## Finding the biaxial strain in the (001) plane that gives ZrTiPb2O6 (Amm2) a target volume per atom

The target here is a volume per atom of 13.49 Å³ for ZrTiPb2O6 (Amm2), accepted within 0.01 Å³. Runs at different values of the biaxial strain in the (001) plane are calculated with PBEsol in VASP 6.6.1 until one meets it. The set of settings for which runs can be carried out is fixed to 0, +0.75, +1.5 and +2.25 %.

Starting at +0.75 %, the calculation returns 13.53 Å³. Because stretching a crystal usually gives it more volume, and the value so far is too high, the workflow moves to 0 %. This run gives 13.47 Å³. At this point the search stops with no match. The results for 0 % and +0.75 % enclose the target of 13.49 Å³, but both lie outside the tolerance, and no setting exists between them. The closest result belongs to 0 %, which gives 13.47 Å³. A straight line through the two results meets the target at about +0.25 %.